Runs with HSEsol in VASP 6.6.1 determine at which thickness of a hydrogen-capped film with (110) faces the band gap of SiGe (zinc blende) comes to 1.86 eV, within 0.06 eV. The structures used here were relaxed with r2SCAN in advance. Runs are possible only at the following settings: 3.9, 5.9, 7.9 and 9.8 Å.

The first run, at 3.9 Å, gives 2.85 eV.

The result of the first run, made at an end of the range, is too high. Only settings on one side are left, and 7.9 Å comes next, giving 1.83 eV.

That is close enough to the target, so the search stops here.